### Setting the transverse strain of ScTaB2 (Pmn2_1) by varying the strain along [010] under uniaxial stress

At which strain along [010] under uniaxial stress does the transverse strain of ScTaB2 (Pmn2_1) reach -0.164 %, within 0.030 %? Calculations with PBEsol in VASP answer this. Runs can only be done at -1.5, -0.75, +0.75 and +1.5 %. Nothing in between is available.

At -1.5 %, the first calculation yields 0.312 %. We know that a crystal that is stretched in one direction usually shrinks across it. With the value so far too high, the next setting to try is +0.75 %. It gives -0.149 %. That is close enough to the target of -0.164 %, so the search stops here after two runs.